The volume per atom of Ge3C (C2/m) is to be brought to 16.97 Å³, within 0.04 Å³, by adjusting the biaxial strain in the (010) plane. All runs use SevenNet-0 in SevenNet 0.13.0. The runs were restricted to -2, -1, 0, +1 and +2 %, and no other settings can be evaluated.

The search begins at +1 %, which gives 17.56 Å³. At this stage the result is too high. It is known that stretching a crystal usually gives it more volume. The search therefore moves to −1 %, where the value is 17.19 Å³. On a linear estimate from the last two runs, about −2.2 % is required. The run at −2 %, closest to this, gives 17.00 Å³. The value is sufficiently close to the target of 16.97 Å³, and the search is complete after three runs.